Search among crystals of space group P4/mmm for a target net spin moment per atom

The question was which of 13 crystals of space group P4/mmm has a net spin moment per atom of 0.571 μB, within 0.080 μB. We calculated the net spin moment per atom for one candidate at a time with PW91 in SIESTA. The crystal structures had been relaxed with PBEsol before these calculations. Each candidate's density of states near the Fermi level had been calculated earlier. These values are given below.

```
candidate  DOS within 0.2 eV of the Fermi level (states/eV per atom)
MnFe3                                                          0.927
FeNi                                                           0.583
Mn6ZnGeC2                                                      0.761
Fe2CoRh                                                        0.761
Mn2ReSnC                                                       0.625
Ba2TaRuO6                                                      0.280
Fe5Co3Pt2                                                      0.690
Mn2CoNi                                                        0.743
MnFe3N                                                         0.930
MnCoNi6                                                        1.089
BaTi3O6                                                        0.340
RuSnPb2O6                                                      0.335
FeCoNi6                                                        1.244
```

The choice followed earlier results for crystals of space group P4/mmm, in which a higher density of states near the Fermi level was mostly accompanied by a larger net spin moment per atom.

A first calculation for Mn6ZnGeC2 gave 0.908 μB.

Since the result was too high, we chose Mn2ReSnC, with a lower density of states near the Fermi level (0.625 states/eV per atom). Its result was 0.570 μB.

This crystal met 0.571 μB, which ended the search after two runs.